The question was which of 10 crystals of the WC type has a minimum optical phonon frequency of 141.0 cm⁻¹, within 9.0 cm⁻¹. I calculated the minimum optical phonon frequency one candidate at a time with PET-OMat-S in UPET.

The table below collects the mean nearest-neighbour distance of the candidates from earlier calculations.

| candidate | mean nearest-neighbour distance (Å) |
|---|---|
| PtMo | 2.78 |
| WGe | 2.61 |
| WSi | 2.53 |
| MoP | 2.46 |
| LiPd | 2.64 |
| NiPd | 2.63 |
| MoN | 2.19 |
| WC | 2.21 |
| HfAl | 2.99 |
| TiSe | 2.61 |

To choose, I relied on what earlier results show for crystals of the WC type: where the mean nearest-neighbour distance is larger, the minimum optical phonon frequency is mostly lower.

TiSe came first and gave 264.3 cm⁻¹. Since the result was too high, I moved to a crystal with a larger mean nearest-neighbour distance, PtMo (2.78 Å), and got 142.6 cm⁻¹. That matches the target of 141.0 cm⁻¹, so the search among the crystals ended here after two runs.